For ScAl3O6 (R3), we want the share of Al replaced by In that gives a shear modulus of 90.8 GPa within 2.0 GPa. Calculations with PBEsol in VASP settle this. We can run the calculations at 0, 33.3, 66.7 and 100 %, and at no other settings.

The first run, at 100 %, gives 66.4 GPa.

Starting from an extreme setting gave a value that is too low. That leaves settings on one side only, and the next run, with 66.7 %, gives 85.9 GPa.

The last step went the right way but not far enough, so we go further, to 33.3 %. It gives 98.0 GPa.

Neither 33.3 % nor 66.7 % gives a result within the tolerance, although the target of 90.8 GPa lies between them and no setting lies between the two. Of these, 66.7 % is closest, with 85.9 GPa. Drawing a straight line between the two results, the target would be reached at about 53 %.